Calculations with LDA in SIESTA are used to determine the pressure at which the volume per atom of SnBi2P2I2 (R3m) equals 25.43 Å³, within a tolerance of 0.10 Å³. Only the settings 0, 1.5, 3 and 6 GPa can be used in the calculations.

Starting at 1.5 GPa, the value comes out as 27.25 Å³. Because the current value is too high and pressure lowers the volume per atom, the setting is moved accordingly. The run at 6 GPa gives 25.36 Å³. With this value the target of 25.43 Å³ is met within the tolerance, and the search is finished. An interpolation between the runs places the exact value of 25.43 Å³ at about 5.83 GPa.